The question is which strain along [11-20] under uniaxial stress gives GaInN2 (P3m1) a band gap of 0.31 eV, within 0.01 eV. Runs at several settings with PBEsol in VASP answer it. For reference, the available settings are -3, -2, -1 and 0 %, and no others.

Starting at -3 %, the calculation gives 0.18 eV. Since the first run already used the outermost setting and fell short, only one side of the range is left to try. With -2 %, the value comes out at 0.23 eV. From the last two runs, a linear estimate gives roughly -0.4 %. The next run is at 0 %, the nearest available setting, with a result of 0.30 eV. After three runs, the answer is 0 %, where the value is 0.30 eV, in agreement with the target of 0.31 eV.